Target: a Debye temperature of 126.5 K ± 3.0 K for CdTe (zinc blende), by adjusting the share of Te replaced by Se. Calculations: PET-MAD-S 1.6, UPET. Runs are only possible at the settings 0, 25, 50, 75 and 100 %.

A first run at 50 % yields 164.3 K. Too high, but one run alone gives no direction. A second run at 0 % gives 128.1 K. This matches the target of 126.5 K within tolerance. The search stops after two runs.